Search over biaxial strain in the (0001) plane for Zn2Cd2SeS3 (P3m1). Goal: minimum direct gap 1.726 eV ± 0.020 eV. Each run uses GLLB-SC in GPAW. Structures: relaxed with PBEsol prior to these calculations. Runs are available only at -3, -1.5, 0, +1.5 and +3 %.

At 0 % the result is 1.855 eV. Too high. With one run the direction is unknown, so a second run is made at +1.5 %: 1.935 eV. By a linear estimate the target lies at about -2.4 %. The next run is at the nearest available setting, -3 %: 1.574 eV. The last two runs, joined by a straight line, put the target near -1.1 %. The run at -1.5 %, the closest setting available, gives 1.740 eV. The target was 1.726 eV. This result is within tolerance, and the search stops here.